Sought is the share of As replaced by P at which LaPd2As2 (I4/mmm) has a density of 8.075 g/cm³, within 0.040 g/cm³. Calculations with r2SCAN in the unnamed plane-wave code are used. Only 0, 25, 50, 75 and 100 % are supported as settings for new runs.

At 50 %, a value of 8.153 g/cm³ is obtained. Too high. A second run at 0 % is needed to establish the direction and gives 8.511 g/cm³. The direction was wrong. A run on the other side, at 75 %, gives 7.975 g/cm³. The target of 8.075 g/cm³ is bracketed by the adjacent settings 50 % and 75 %, neither of which is close enough. The best available result is therefore 8.153 g/cm³, from 50 %. A straight line between the two results reaches 8.075 g/cm³ at approximately 61 %.